# A screen of crystals that contain titanium for a chosen formation energy

The task is to find, among 13 crystals that contain titanium, a crystal with a formation energy of -2.5345 eV/atom, within 0.0900 eV/atom. Each candidate is calculated in turn with r2SCAN in VASP.

Earlier work has given us the mean nearest-neighbour distance for all candidates, shown in the following table.

```
candidate   structure  mean nearest-neighbour distance (Å)
BaTiPbO4         I4mm                                 2.16
ZrHfTi2Si8       Amm2                                 2.52
TiCr2Ga5       I4/mmm                                 2.64
Ti9Nb           P-6m2                                 2.87
TiNiO3            R-3                                 1.91
Zr2HfTiN4        P2/m                                 2.22
Ti3V2N5          R-3m                                 2.09
Ti3TaNb2C6       P2/m                                 2.18
Ti8CN3           P2/m                                 2.08
HfTiVN3         P-3m1                                 2.14
TiIr3Ru3Mo       P4mm                                 2.69
Ti3WSi4            Pm                                 2.46
Ti2TaSi6         C222                                 2.56
```

Among crystals that contain titanium, a larger mean nearest-neighbour distance has mostly gone with a higher formation energy in earlier results, which helps us decide what to try.

Our first calculation is for TiCr2Ga5, and it gives a formation energy of -0.2021 eV/atom. Since the result is above the target, we pick a crystal with a smaller mean nearest-neighbour distance, namely Ti8CN3 (2.08 Å). It gives -1.3103 eV/atom. Too high. We move to TiNiO3, whose mean nearest-neighbour distance is smaller at 1.91 Å, and get -2.5140 eV/atom. That matches the target of -2.5345 eV/atom, so this is the crystal we were looking for, found after three runs.